**TaBiSe4 (P-6m2): solving for the biaxial strain in the (0001) plane that yields a given volume per atom**

The question here is at which biaxial strain in the (0001) plane the volume per atom of TaBiSe4 (P-6m2) reaches 23.15 Å³, within 0.09 Å³. We answer it with PBE+D3(BJ) calculations in VASP 6.6.1. The set of settings that can be run is fixed to -3, -1.5, 0, +1.5 and +3 %.

We start at -1.5 % and get 23.67 Å³.

We know that stretching a crystal usually gives it more volume. With the current value too high, the workflow steps to -3 % and obtains 23.13 Å³.

This meets the target within the tolerance. The search took two runs in total.